**Searching crystals that contain aluminium for a given band gap**

The question here is which of 9 crystals that contain aluminium reaches a band gap of 0.4 eV, within 0.1 eV. Candidates are calculated one after the other with PBE, using Quantum ESPRESSO.

Previous calculations provide the mean nearest-neighbour distance of each candidate. They are summarised in the table below.

\begin{tabular}{lrr}
\hline
candidate & structure & mean nearest-neighbour distance (Å) \\
\hline
Sc2AlGa3In2O12 & R3 & 1.98 \\
Ta2Al & P4\_2/mnm & 2.66 \\
TaAl2 & P6/mmm & 2.66 \\
Y3Al3Ga2N8 & P3m1 & 2.00 \\
Al5Cd & P2/m & 2.84 \\
Al2BAs3 & P3m1 & 2.28 \\
Al2InSb3 & P3m1 & 2.72 \\
AlNiCu & P3m1 & 2.49 \\
Al6Cd4SO12 & I-43m & 1.89 \\
\hline
\end{tabular}

Among crystals that contain aluminium, earlier results suggest that the band gap mostly falls as the mean nearest-neighbour distance rises. The search uses this to choose the next candidate. First, Y3Al3Ga2N8 is calculated. Its band gap is 1.5 eV. That is above the target. The next candidate therefore has a larger mean nearest-neighbour distance: AlNiCu, at 2.49 Å, which gives 0.0 eV. Drawing a straight line through the last two points gives a mean nearest-neighbour distance of roughly 2.36 Å for the target, and the nearest remaining candidate, Al2BAs3 (2.28 Å), yields 0.3 eV. With this result the search is complete. It took three runs in total.